The search covers 9 crystals of four elements and seeks an estimated Vickers hardness of 6.8 GPa, within 0.1 GPa, using PBEsol in the unnamed plane-wave code for one candidate after another. For each candidate, the formation energy is already known from earlier calculations:

| candidate | structure | formation energy (eV/atom) |
|---|---|---|
| AlGa3In2N6 | P1 | -0.53 |
| Al2Ga2InP5 | Imm2 | -0.42 |
| Al3SbAsP | P3m1 | -0.32 |
| Ga3In3Sb2As4 | Cm | -0.16 |
| Al3Ga3AsP5 | Cm | -0.47 |
| Ga6Sb2AsP3 | Pm | -0.25 |
| AlGaInSb3 | Cm | -0.10 |
| Al2InSbP2 | P3m1 | -0.28 |
| Ga6Sb3As2P | P3m1 | -0.18 |

Earlier results for crystals of four elements show that those with a higher formation energy mostly have a lower estimated Vickers hardness. This guides the choice of candidates.

The first candidate is Ga6Sb2AsP3. Its estimated Vickers hardness is 6.3 GPa.

Too low. A candidate with a lower formation energy follows, namely Al2InSbP2 at -0.28 eV/atom, and yields 5.1 GPa.

Al2InSbP2 moves the result away from the target, which shows that the formation energy alone does not decide the outcome. Since the value lies below the target, the search picks Al2Ga2InP5, whose formation energy of -0.42 eV/atom is lower. It gives 6.7 GPa.

The search ends here, after three runs, with this crystal as the answer.